### Finding the pressure that sets the lattice parameter b of Zn2CdHgS4 (Cm)

The goal is a lattice parameter b of 3.956 Å for Zn2CdHgS4 (Cm), within 0.007 Å. We vary the pressure and calculate with PBE in VASP. Calculations are available only at 0, 1.5, 3 and 6 GPa.

We start at 6 GPa. This gives 3.885 Å. The value so far is too low. Since pressure usually shortens the lattice parameters, the next run uses 1.5 GPa. It gives 3.978 Å. A linear estimate from the last two runs gives about 2.6 GPa. We run at 3 GPa, the closest setting, and obtain 3.944 Å. Between the neighbouring settings 1.5 GPa and 3 GPa, the result passes through the target of 3.956 Å. Neither setting is within the tolerance. The nearest result is 3.944 Å at 3 GPa. By linear interpolation, the target would be reached at about 2.5 GPa.

A full list of the runs, in order, is given below.

| pressure (GPa) | b (Å) |
|---|---|
| 6 | 3.885 |
| 1.5 | 3.978 |
| 3 | 3.944 |